Searching point defects in crystals that contain titanium for a chosen defect formation energy

Task: among 15 point defects in crystals that contain titanium, find one whose defect formation energy is 3.07 eV, within 0.20 eV. The defect formation energy comes from PBEsol calculations in VASP, done one at a time. Previous calculations provide the maximum shift of a host atom for all candidates:

```
candidate   crystal structure                                                               defect  max. shift of a host atom (Å)
TiS                   WC type                                          S vacancy, cell of 35 atoms                           0.05
TiNbPb2O6              P4/mmm                           O vacancy (next to 2 Nb), cell of 29 atoms                           0.18
Ti2AlCu                  Pmmm                                  Ti-on-Cu antisite, cell of 32 atoms                           0.09
TiAl6W                   C2/m     Ti-on-Al antisite (next to 8 Al, 1 Ti and 3 W), cell of 24 atoms                           0.04
Hf2TiNiSi8                 Pm                 Si vacancy (next to 2 Ni and 2 Si), cell of 23 atoms                           0.60
TiTaSi2                  R-3m                                         Si vacancy, cell of 27 atoms                           0.04
Ti2AlMo               Heusler                                         Al vacancy, cell of 31 atoms                           0.13
BaTi2PbO6                I4mm                           O vacancy (next to 1 Ti), cell of 29 atoms                           0.54
TiTaB4                 P6/mmm                                          B vacancy, cell of 23 atoms                           0.03
HfTiN2                 P4/mmm  Ti vacancy, +2% biaxial strain in the (001) plane, cell of 31 atoms                           0.14
Ti4Nb3Al9              P4/mmm                    Ti-on-Nb antisite (site 1 of 2), cell of 32 atoms                           0.02
TiCd2SnO6                  R3                           Cd vacancy (site 1 of 2), cell of 39 atoms                           0.15
TiPt7Si8                   Pm                           Si vacancy (site 2 of 8), cell of 31 atoms                           0.13
HfTi2NbSi8                 Pm                           Ti vacancy (site 1 of 2), cell of 23 atoms                           0.14
TiTa3C4                  Cmmm                    Ti-on-Ta antisite (site 2 of 2), cell of 32 atoms                           0.02
```

Previous results for point defects in crystals that contain titanium suggest a link: a larger maximum shift of a host atom mostly comes with a higher defect formation energy. The choice of candidates follows this.

1. The Ti-on-Cu antisite in Ti2AlCu is calculated first. The result is 0.79 eV.
2. That is too low, so the next candidate has a larger maximum shift of a host atom: the O vacancy in TiNbPb2O6, with 0.18 Å. It gives 5.28 eV.
3. The result is above the target. A crystal with a smaller maximum shift of a host atom is next, the Al vacancy in Ti2AlMo at 0.13 Å, and it gives 3.00 eV.

This is the crystal the search was aiming for.